### In search of the right biaxial strain in the (110) plane: the mean nearest-neighbour distance of ScN (rock salt)

The aim here is to find the biaxial strain in the (110) plane at which ScN (rock salt) attains a mean nearest-neighbour distance of 2.243 Å, to within 0.001 Å. The answer comes from calculations with PET-OMAD-S, run in UPET 0.3.1. Calculations are available only at the following settings: -0.75, 0, +0.75 and +1.5 %.

Starting at 0 % gives a value of 2.233 Å. It is well established that stretching a crystal usually moves its atoms apart. As the current result was too low, the setting +1.5 % was the sensible next choice, and it returned 2.243 Å. This satisfies the requirement. The setting +1.5 % gives 2.243 Å, close enough to 2.243 Å, after two runs.